I look for the biaxial strain in the (001) plane at which the volume per atom of Mn3GaN (Pm-3m) comes to 11.03 Å³, within 0.02 Å³, using MACE-MPA-0 in MACE. The available settings are 0, +0.5, +1 and +1.5 %, and I have no runs between them.

My first run is at 0 % and yields 11.00 Å³.

Because stretching a crystal usually gives it more volume and the current value is too low, the next setting to try is +0.5 %. It gives 11.08 Å³. The closest result I obtained is 11.00 Å³, for 0 %. It is not within the tolerance of the target. The neighbouring settings 0 % and +0.5 % bracket 11.03 Å³, and a straight line between their results crosses it at about +0.19 %.